We look for a crystal with an elastic constant C11 of 71 GPa, give or take 2 GPa, among 13 crystals of space group P3m1 that contain sulfur. The calculations use PBE in GPAW and are done for one candidate at a time.

Before the search, we gather the volume per atom of each candidate from earlier calculations into a table.

| candidate | volume per atom (Å³) |
|---|---|
| Zn5CdSeS5 | 21.611 |
| MgZn2SeS2 | 22.253 |
| CdHgSeS | 28.330 |
| LaYS3 | 25.153 |
| Cd2HgSeS2 | 27.464 |
| ZnBeS2 | 17.314 |
| Cd2SeS | 27.692 |
| Cd3TeSeS | 30.292 |
| Zn2CdHgS4 | 23.198 |
| Hg3TeSeS | 31.453 |
| Zn2SeS | 21.787 |
| SnPb2SeS2 | 27.278 |
| ZnHgS2 | 23.460 |

For crystals of space group P3m1 that contain sulfur, earlier results suggest that the elastic constant C11 tends to be lower when the volume per atom is larger. We let this guide the search.

Our first choice is CdHgSeS, which gives 68 GPa. This is too low, so we turn to a crystal with a smaller volume per atom: Cd2SeS, with 27.692 Å³. It gives 72 GPa. The result fits the target of 71 GPa, so this is the crystal we wanted. In all, the search took two runs.